We searched for the pressure that brought the mean nearest-neighbour distance of InN (zinc blende) to 2.182 Å, within 0.003 Å, using B3LYP calculations in VASP 6.6.1. Runs were limited to 0, 5, 10 and 15 GPa, and the answer was sought among these settings only.

The search began with a run at 5 GPa and a result of 2.158 Å. Because pressure usually brings the atoms closer together, a value that was too low pointed towards 0 GPa. The run at 0 GPa gave 2.184 Å.

This was close enough to the target, and we stopped the search at that point. An interpolation between the runs gave about 0.38 GPa as the setting for exactly 2.182 Å.